This search looks for the pressure that brings the mean nearest-neighbour distance of TiOF2 (P4/mmm) to 1.878 Å, within 0.001 Å, using PET-OMAD-S in UPET. The settings open to us are limited to 0, 1.5, 3, 4.5 and 6 GPa.

At 0 GPa the result is 1.890 Å.
Pressure usually brings the atoms closer together. With the current value too high, that points to 1.5 GPa, which gives 1.884 Å.
A linear estimate from the last two runs points to about 3.0 GPa. The closest available setting, 3 GPa, gives 1.878 Å.
This is within the tolerance, so the search ends.